# Strain along [010] under uniaxial stress needed for a chosen transverse strain in BaTeF6 (Fdd2)

For BaTeF6 (Fdd2), I need the strain along [010] under uniaxial stress that brings the transverse strain to 0.63 %, within 0.06 %. The runs use PBEsol in VASP 6.6.1. I can only run the calculation at -2, -1, +1 and +2 %.

I begin with +2 % and get -0.51 %. Current result: too low. Because a crystal that is stretched in one direction usually shrinks across it, the next setting is -1 %. It gives 0.26 %. From a straight line through the last two runs: about -2.4 %. Next run at -2 %, the closest I can use. Result: 0.60 %. This is close enough to 0.63 %. The search ends after three runs.